Crystals of space group P-6m2 screened by volume per atom

Calculations with PBE in VASP 6.6.1 are used to find which of 14 crystals of space group P-6m2 has a volume per atom of 20.1 Å³. Candidates are taken one by one, and a deviation of up to 0.5 Å³ is accepted.

The known mean atomic masses of the candidates are listed below.

\begin{tabular}{lr}
\hline
candidate & mean atomic mass (u) \\
\hline
TlBTe2 & 117.6 \\
AlGa2As3 & 65.2 \\
Cd2I3 & 121.1 \\
Sn3H & 89.3 \\
NdBi2S3 & 109.7 \\
Hf2SnS3 & 95.3 \\
TiSiTe3 & 91.8 \\
HfNbSe4 & 97.9 \\
SnPb2O3 & 96.9 \\
MgTiCd & 61.5 \\
ZnSe7 & 77.3 \\
Ti5Si & 44.6 \\
Si & 28.1 \\
LiSb7 & 107.4 \\
\hline
\end{tabular}

Earlier results for crystals of space group P-6m2 show that those with a higher mean atomic mass mostly have a larger volume per atom. This guides the choice of the next candidate.

First comes TiSiTe3, with a volume per atom of 28.8 Å³. The value lies above the target, so the next candidate needs a lower mean atomic mass. MgTiCd, with 61.5 u, gives 20.0 Å³. That settles it: this is the crystal that was looked for.